### Matching a required density within crystals of 5 elements

Out of 10 crystals of 5 elements, I want one whose density comes to 5.66 g/cm³ within 0.10 g/cm³. The calculations use rVV10 in the unnamed code, and I do them for one candidate at a time. Known values of the mean atomic mass for all candidates:

| candidate | structure | mean atomic mass (u) |
|---|---|---|
| CuH12C4N20Cl2 | P4nc | 12.17 |
| Nb2WMoSe4S4 | Pm | 75.81 |
| Ge2Sn2TeSe2S | Pm | 87.54 |
| LuNbSiGeO8 | I-4m2 | 41.38 |
| H3Se2C4NO | P-1 | 21.73 |
| BaSrZrSnO6 | F-43m | 53.09 |
| Ge5Sn2PbTe2Se6 | Cm | 96.05 |
| TiAl2GaSb2As2 | P-4m2 | 70.61 |
| SrZrSnPbO6 | F-43m | 60.07 |
| PtH12C12N2Cl4 | P-1 | 16.81 |

My choice follows a trend from earlier results for crystals of 5 elements: a higher mean atomic mass mostly means a higher density. The first calculation, for TiAl2GaSb2As2, gives a density of 4.28 g/cm³. Since the result is below the target, I picked a crystal with a higher mean atomic mass: Ge5Sn2PbTe2Se6, at 96.05 u. It gives 5.66 g/cm³. That is within tolerance of the target, so this is the crystal the search was for.